Among 12 crystals of two elements, a density of 17.8 g/cm³ (tolerance 0.6 g/cm³) is sought. Each candidate is calculated in turn with r2SCAN using GPAW 26.7.0.

The following table gives the known mean atomic mass of every candidate.

| candidate | structure | mean atomic mass (u) |
|---|---|---|
| Na2S | antifluorite | 26.0 |
| AlIr3 | Cu3Au type | 150.9 |
| Si3C | R3m | 24.1 |
| ZrZn3 | Cu3Au type | 71.8 |
| NiAs | zinc blende | 66.8 |
| LuPt5 | P6/mmm | 191.7 |
| TiGa3 | Cu3Au type | 64.3 |
| MgTe2 | P6_3/mmc | 93.2 |
| Ga2Cu | CdI2 type | 67.7 |
| GaSb | zinc blende | 95.7 |
| Ag2Mo | Immm | 103.9 |
| ZnAg | CsCl type | 86.6 |

Trend from earlier results, limited to crystals of two elements: higher mean atomic mass, mostly higher density. Candidates are picked accordingly.

Starting with Ag2Mo gives a density of 10.4 g/cm³.

The result falls short of the target. Next is a crystal with a higher mean atomic mass, LuPt5 (191.7 u), which gives 17.8 g/cm³.

It matches the target of 17.8 g/cm³. Search complete after two runs.